Search among 12 films that contain hafnium for a density of states near the Fermi level of 0.98 states/eV per atom (tolerance 0.04 states/eV per atom). Each candidate run separately, PBEsol in VASP.

Candidates with their mean nearest-neighbour distance, as calculated before:

\begin{tabular}{lrrr}
\hline
candidate & crystal structure & film & mean nearest-neighbour distance (Å) \\
\hline
ScHf5(10-10) & P-62m & 4.8 Å & 2.941 \\
HfTiCN(110) & P4/mmm & 11.0 Å & 2.125 \\
HfNbC2(110) & P4/mmm & 4.5 Å & 2.184 \\
HfTiN(010) & Cmmm & 14.9 Å & 2.114 \\
LuZrHf2(11-20) & P-6m2 & 9.7 Å & 3.035 \\
HfTiAg(100) & I4mm & 4.6 Å & 2.736 \\
HfBe2(11-20) & P6/mmm & 7.5 Å & 2.310 \\
Hf4CN3(11-20) & R-3m & 6.4 Å & 2.142 \\
HfAlNi(10-10) & P-62m & 11.8 Å & 2.511 \\
HfSi(100) & Pnma & 13.7 Å & 2.545 \\
Hf4N3(100) & I4/mmm & 6.7 Å & 2.184 \\
Hf2NiCu(010) & Amm2 & 9.7 Å & 2.562 \\
\hline
\end{tabular}

Guide for the search: in earlier results for films that contain hafnium, density of states near the Fermi level mostly rises with mean nearest-neighbour distance, a larger mean nearest-neighbour distance going with a higher density of states near the Fermi level.

The first candidate, HfAlNi(10-10), gives 0.60 states/eV per atom.

Below target, so larger mean nearest-neighbour distance next: HfTiAg(100), mean nearest-neighbour distance 2.736 Å, gives 1.47 states/eV per atom.

Linear estimate puts the mean nearest-neighbour distance at about 2.609 Å, so Hf2NiCu(010) (2.562 Å) is next. It gives 0.97 states/eV per atom.

Result for Hf2NiCu(010): 0.97 states/eV per atom. Within tolerance. Search ends.